The exercise asked at which biaxial strain in the (0001) plane the volume per atom of AlN (wurtzite) reached 10.57 Å³, within 0.02 Å³. Calculations with PBEsol in the unnamed plane-wave code were used to answer it. Runs could be carried out only at -0.75, 0, +0.75 and +1.5 %, so the search was restricted to these settings.

A first run was made at 0 %. It gave 10.46 Å³. The result so far was too low. Since stretching a crystal usually gives it more volume, the next run used +1.5 %, which gave 10.68 Å³.

Treating the last two results as lying on a straight line gave an estimate of about +0.75 %, so the next run was made at +0.75 %, yielding 10.57 Å³. The result was close enough to 10.57 Å³, within the tolerance, and the search stopped here.